The volume per atom of Zn3P2 (P4_2/nmc) depends on the biaxial strain in the (001) plane. Target: 17.360 Å³, tolerance 0.020 Å³. Each run is a PBEsol calculation in VASP. We can run at -3, -2, -1 and 0 % and at no other setting.

Run 1 at -2 % gives 17.541 Å³. The value so far is too high. Since stretching a crystal usually gives it more volume, the next setting is -3 %. It gives 17.363 Å³. The result is close enough to 17.360 Å³. The search ends here, after two runs.